**Finding a crystal with a set minimum direct gap among crystals that contain indium**

This search runs through 11 crystals that contain indium one by one. It stops at a minimum direct gap of 2.64 eV, within 0.09 eV. All calculations use HSE03 in VASP 6.6.1. The structures were relaxed beforehand with PBEsol. The mean atomic mass of all candidates is already at hand:

| candidate | structure | mean atomic mass (u) |
|---|---|---|
| Sc2InN3 | Immm | 41.1 |
| AlInO3 | R32 | 38.0 |
| GaIn2As3 | I-4m2 | 87.4 |
| GaInAs2 | P-4m2 | 83.6 |
| Al3In2Sb2As3 | R3m | 77.9 |
| Al4InP5 | R3m | 37.8 |
| In4SeS3 | Pm | 79.3 |
| GaIn3N4 | Pm | 58.8 |
| AlIn2P3 | Cc | 58.3 |
| GaInN2 | P-4m2 | 53.1 |
| AlGa2In3As6 | P-4m2 | 80.0 |

Among crystals that contain indium, a higher mean atomic mass mostly goes with a smaller minimum direct gap. Earlier results show this. The choice of candidate follows it. The first candidate is GaInN2. Its minimum direct gap comes out at 1.22 eV. The result is too low. Next is Al4InP5, with a lower mean atomic mass (37.8 u). It gives 2.63 eV. This crystal meets the target of 2.64 eV. The search stops.